The question here is which of 10 crystals of space group I2_12_12_1 has a minimum direct gap of 2.704 eV, within 0.090 eV. The minimum direct gap is calculated with HSE06 in VASP 6.6.1, one candidate at a time.

For each candidate the volume per atom is already known from earlier calculations. These values are collected below.

| candidate | volume per atom (Å³) |
|---|---|
| AlAgSeS | 22.968 |
| AlAuSeS | 22.426 |
| ZnSiSbAs | 24.498 |
| MgSnAsP | 26.160 |
| MgSnBiP | 30.212 |
| AlCuSeS | 20.192 |
| ZnSiSbP | 23.028 |
| ZnSnAsP | 24.041 |
| ZnSiBiSb | 28.881 |
| MgSnSbP | 29.253 |

Earlier results help here. Among crystals of space group I2_12_12_1, those whose volume per atom is larger mostly have a minimum direct gap that is smaller, and this guides the choice.

We begin with AlAuSeS, which gives 1.655 eV. The value lies below the target, so the next candidate should have a smaller volume per atom. We choose AlCuSeS (20.192 Å³) and obtain 2.664 eV. For AlCuSeS we obtain 2.664 eV, which meets the target. The search needed two runs.